Thickness of a film with (11-20) faces required for a target electron affinity in HgZnTe2 (R3m)

For HgZnTe2 (R3m), the thickness of a film with (11-20) faces giving an electron affinity of 4.20 eV, within 0.03 eV, was sought. The runs used PBE+D3(BJ) in CP2K. Before these calculations, all structures had been relaxed with PBE. Runs were available for 4.5, 6.8, 9.1 and 11.3 Å, and only for these.

The first run, at 6.8 Å, gave 4.04 eV. Too low so far. The direction could not be told from one run, so a run at 11.3 Å was added, which gave 4.21 eV. This lay close enough to 4.20 eV, and the search was ended after two runs.